### Search among crystals that contain zinc for a target longitudinal speed of sound

Which of 9 crystals that contain zinc has a longitudinal speed of sound of 5.273 km/s, within 0.080 km/s? The longitudinal speed of sound is calculated with MACE-MPA-0 in MACE, one candidate at a time. The mean nearest-neighbour distance of every candidate is known from previous calculations and is tabulated as follows.

```
candidate    structure  mean nearest-neighbour distance (Å)
Mg3ZnCd2O6          Pm                                 2.03
CaZn3O4          I-42m                                 2.04
Li4ZnAg2Sn         R3m                                 2.75
MgZnSe2           R-3m                                 2.70
Ti2ZnCdO6           R3                                 1.94
Hf2ZnHgO6          R-3                                 2.06
K4ZnAsP            R3m                                 2.87
Zn3Be3TeSe5         Cm                                 2.34
ZnSiCl6            R-3                                 2.28
```

Previous calculations on crystals that contain zinc show a tendency for the longitudinal speed of sound to be lower when the mean nearest-neighbour distance is larger, and this informs the selection.

For the first candidate, Mg3ZnCd2O6, the longitudinal speed of sound is found to be 5.526 km/s.

The value lies above the target. The next candidate has a larger mean nearest-neighbour distance: Hf2ZnHgO6, at 2.06 Å, which gives 5.434 km/s.

Since the result is too high, ZnSiCl6 is chosen next for its larger mean nearest-neighbour distance of 2.28 Å. The result is 3.633 km/s.

Status: no match. Wanted mean nearest-neighbour distance: between 2.06 Å and 2.28 Å, as inferred from the results so far and the search rule. Untried candidates in that range: none. Closest result: Hf2ZnHgO6, 5.434 km/s.